We sought the biaxial strain in the (001) plane at which the volume per atom of ScAlCu2O4 (C2/m) reaches 11.769 Å³ within 0.010 Å³, using SevenNet-l3i5 calculations in SevenNet. Calculations are available only at the following settings: 0, +0.5, +1 and +1.5 %.

An initial calculation at +0.5 % yields 11.707 Å³.

Because stretching a crystal usually gives it more volume, a value that is too low indicates on which side the target lies. The next run was therefore made at +1.5 % and yielded 11.835 Å³.

Drawing a straight line through the two most recent runs gives an estimate of about +0.98 %. The nearest setting available is +1 %, which yields 11.771 Å³.

This agrees with the target of 11.769 Å³ within the tolerance, and the search ends after three runs.